Suppose a density of 17.157 g/cm³ is required, within 0.700 g/cm³. Which of 11 crystals of space group P4/mmm provides it? We calculate candidates one at a time, using GPAW with MS2.

We start from the mean atomic mass, which is known for all candidates:

```
candidate  mean atomic mass (u)
Al2Rh                      52.3
MgGa6Pd                    68.6
TaCu2Ru                   102.3
ScHF2                      21.0
LiGa6Pd                    66.5
TaAu                      189.0
TaIr                      186.6
Li4SO                      12.6
Cs2IBr                    118.2
TiPbSO2                    63.8
NbSF2                      40.7
```

Since earlier results for crystals of space group P4/mmm show that a higher mean atomic mass mostly comes with a higher density, the mean atomic mass serves as a guide.

We begin with ScHF2 and obtain 2.201 g/cm³. Too low, then. Next is TaIr, whose mean atomic mass of 186.6 u is higher, and it yields 19.919 g/cm³. To bring the value down, Cs2IBr is calculated (mean atomic mass 118.2 u, lower): 4.329 g/cm³. In this exercise the search finds no crystal. The results so far, read with the guiding rule, narrow the mean atomic mass of the wanted crystal to the range from 118.2 u to 186.6 u. No untried candidate has a value in that range. The best result, 19.919 g/cm³, belongs to TaIr.